Which of 13 crystals that contain bismuth has a formation energy of -0.471 eV/atom, within 0.100 eV/atom? The formation energy is calculated for one candidate at a time, with r2SCAN+rVV10 in the unnamed code.

Earlier calculations give the mean nearest-neighbour distance of each candidate. The table lists them.

```
candidate   structure  mean nearest-neighbour distance (Å)
Ca2NbBiO6        Pmm2                                2.046
GeBi3SbTe7       P3m1                                3.041
Ga3GeBiTe7       P3m1                                2.839
GeBiSb3Te7       P3m1                                3.017
NbSn2BiO6        Amm2                                2.026
LiMoBiO6         Imma                                1.998
Sr2NbBiO6        Pmm2                                2.086
Ca2TaBiO6      P4/mmm                                2.208
LaBiSe2O       P4/nmm                                2.597
Bi5Sb3            R3m                                3.002
GeBi3SbSe7       P3m1                                2.846
GeBi3SbS7        P3m1                                2.727
InGeBi3Se7       P3m1                                2.815
```

Among crystals that contain bismuth, a larger mean nearest-neighbour distance mostly goes with a higher formation energy. Earlier results show this. We use it to pick the next candidate.

Candidate one is GeBiSb3Te7. Its calculated formation energy is -0.143 eV/atom.

Too high. We move to a smaller mean nearest-neighbour distance and pick GeBi3SbSe7 (2.846 Å). The result is -0.352 eV/atom.

By a straight line through the last two points, the target needs a mean nearest-neighbour distance near 2.749 Å. GeBi3SbS7 is closest, at 2.727 Å, and gives -0.401 eV/atom.

It meets the tolerance. This crystal is the answer, found after three runs.